We now ask which of 13 crystals of space group P6_3/mcm has a Debye temperature of 227.01 K, within 9.00 K, calculating the Debye temperature for one candidate at a time with MACE-MPA-0 in MACE 0.3.16. Before starting, we list the volume per atom of each candidate, which is known from earlier calculations.

```
candidate  volume per atom (Å³)
In2Si3O9                   12.8
Lu2Si3O9                   13.0
Zr5Bi3P                    22.1
Ta3SnTe6                   29.6
Zr5Bi3As                   22.4
Sc5NiSb3                   21.3
Sc5PtSb3                   21.7
Ta3SnSe6                   24.2
Sr6GaN5                    21.3
Y2Si3O9                    13.7
Sc5CoSb3                   21.3
Zr3Ta2Si3                  17.8
Hf3Ta2Al3                  18.7
```

Among crystals of space group P6_3/mcm, a larger volume per atom has mostly gone together with a lower Debye temperature in earlier results. We use this trend to decide which candidate to try next.

The first candidate is Ta3SnTe6, and the calculation gives a Debye temperature of 175.41 K.

Since the value is too low, the search turns to a smaller volume per atom, choosing Ta3SnSe6 (24.2 Å³). It gives 230.68 K.

That falls within the tolerance, so the search ends here with this crystal after two runs.